The aim is to find, among 11 films that contain nitrogen, a crystal whose ionisation energy is 6.5 eV within 0.1 eV. Each candidate is calculated in turn with rSCAN in VASP. The geometries used here come from an earlier relaxation with PBE. Earlier calculations provide the band gap for every candidate. The following table collects these values.

| candidate | crystal structure | film | band gap (eV) |
|---|---|---|---|
| Al3PN2(110) | Cmc2_1 | 15.1 Å | 2.8 |
| SrMg2N2(11-20) | P-3m1 | 7.3 Å | 1.0 |
| GaAl3N4(11-20) | P3m1 | 7.9 Å | 2.7 |
| AlGa2P2N(010) | Cm | 7.3 Å | 2.0 |
| YInN2(100) | P4/nmm | 8.6 Å | 0.1 |
| ZnGeN2(11-20) | R3m | 9.7 Å | 0.4 |
| BeSiN2(110) | I-42d | 8.6 Å | 3.1 |
| GaAlN2(11-20) | R3m | 7.9 Å | 2.2 |
| InN(10-10) | wurtzite | 9.3 Å | 0.5 |
| Si2GeN4(010) | P2_1/m | 7.5 Å | 1.2 |
| AlGaPN(11-20) | P3m1 | 8.9 Å | 0.8 |

Earlier results are available for films that contain nitrogen. They show that the ionisation energy mostly rises with the band gap, so a larger band gap points to a higher ionisation energy. This guides the selection.

For ZnGeN2(11-20), the first candidate, the ionisation energy is 5.6 eV. This result is too low, so the next candidate should have a larger band gap. It is Si2GeN4(010), with a band gap of 1.2 eV, and gives 6.1 eV. A linear estimate from the last two results places the target near a band gap of 1.8 eV. The closest remaining candidate is AlGa2P2N(010), at 2.0 eV, which gives 5.8 eV. AlGa2P2N(010) does not follow the rule of thumb, as its result moved away from the target. Other factors besides the band gap play a role. Since the value is too low, Al3PN2(110) is taken next for its larger band gap of 2.8 eV. The result is 6.0 eV. Too low a result calls for a larger band gap. The candidate BeSiN2(110), at 3.1 eV, gives 6.5 eV. This crystal is the one that was sought. Its value matches the target of 6.5 eV within the tolerance.